**Crystals that contain zinc: screening by Young's modulus**

The aim is a Young's modulus of 67 GPa, within 2 GPa, among 15 crystals that contain zinc. Each candidate gets its own LDA calculation in Quantum ESPRESSO. Earlier calculations already give the formation energy of every candidate, listed below.

| candidate | formation energy (eV/atom) |
|---|---|
| ZnSe (zinc blende) | -0.66 |
| ZnCd2HgTe4 (P-4m2) | -0.28 |
| LaZn (CsCl type) | -0.27 |
| ZnCd2HgS4 (P-4m2) | -0.60 |
| ZnTe (zinc blende) | -0.38 |
| Zn4TeSe2S (Amm2) | -0.61 |
| MgZn2Se3 (P3m1) | -0.83 |
| ZnO (rock salt) | -1.58 |
| Ba3ZnCd2 (P-3m1) | -0.25 |
| ZnHg2Te3 (I-4m2) | -0.18 |
| ZnTe (wurtzite) | -0.37 |
| Zn4Te3Se (P-43m) | -0.43 |
| Zn3Hg2Te4Se (Imm2) | -0.28 |
| Sc2ZnCd (Heusler) | -0.36 |
| ZnAlGaSe4 (I-4) | -0.70 |

Among crystals that contain zinc, a higher formation energy has mostly gone with a lower Young's modulus in earlier results, so the choice is made with that in mind.

1. The search starts with Zn3Hg2Te4Se, whose Young's modulus comes out at 53 GPa.
2. Below target, so the next pick is ZnTe (zinc blende), whose formation energy, -0.38 eV/atom, is lower. Result: 68 GPa.

Close enough to 67 GPa. This crystal is the one, found after two runs.